For CsNaS (P4/nmm), the pressure is sought at which the lattice parameter c equals 7.700 Å within 0.008 Å. The search uses PBEsol as implemented in SIESTA 5.4.2. The available runs are restricted to 0, 0.5, 1 and 1.5 GPa.

Run one is made at 0 GPa and gives 7.824 Å. It is known that pressure usually shortens the lattice parameters. With the present value too high, the search therefore moves to 0.5 GPa, which returns 7.768 Å.

The last two points, joined by a straight line, meet the target at around 1.11 GPa. Taking the nearest available setting, 1 GPa, the result is 7.724 Å. On a linear estimate from the two most recent runs, the target lies near 1.27 GPa. A run at 1.5 GPa, the nearest available setting, gives 7.683 Å. No setting meets the tolerance. The target of 7.700 Å lies between the results for the neighbouring settings 1 GPa and 1.5 GPa, but neither is close enough. The nearer is 1.5 GPa, at 7.683 Å. A straight line between the two results reaches the target at about 1.29 GPa.